The target is a mean nearest-neighbour distance of 3.021 Å, within 0.030 Å. There are 13 crystals of two elements to choose from. Each is calculated in turn with TM in VASP 6.6.1.

The candidates and their known mean atomic masses are listed below.

| candidate | structure | mean atomic mass (u) |
|---|---|---|
| SnSb | rock salt | 120.2 |
| Zr3C2 | R-3m | 59.5 |
| ZnTe | rock salt | 96.5 |
| MgO | wurtzite | 20.2 |
| BP | NiAs type | 20.9 |
| InSb | wurtzite | 118.3 |
| GaSb | zinc blende | 95.7 |
| ScGa2 | P6/mmm | 61.5 |
| PtSb | NiAs type | 158.4 |
| NbCo2 | cubic Laves | 70.3 |
| BP | zinc blende | 20.9 |
| MnTe | zinc blende | 91.3 |
| TiNi | Pmma | 53.3 |

Among crystals of two elements, a higher mean atomic mass mostly goes with a larger mean nearest-neighbour distance. This follows from earlier results and guides the search.

We start with MnTe, which gives 2.721 Å. This is under the target. Next is SnSb, with a higher mean atomic mass of 120.2 u. The result is 3.026 Å. The value fits the target within the tolerance. The search ends after two runs.